At what biaxial strain in the (001) plane does the minimum direct gap of YScInN3 (Imm2) reach 1.488 eV, within 0.020 eV? We answer this with PBE calculations in CP2K. The geometries used here come from an earlier relaxation with PBEsol. Only -2.4, -1.6, -0.8 and 0 % can be used as settings for the runs.

Starting at 0 %, we obtain 1.522 eV. Starting from an extreme setting gave a value above the target. That leaves only the settings on one side, and −1.6 % comes next, at 1.332 eV. The target is enclosed by −1.6 % and 0 %. A run at −0.8 %, between them, yields 1.431 eV. No setting meets the tolerance. The target of 1.488 eV lies between the results for the neighbouring settings −0.8 % and 0 %, but neither is close enough. The closer is 0 %, at 1.522 eV. A straight line between the two results reaches the target at about −0.30 %.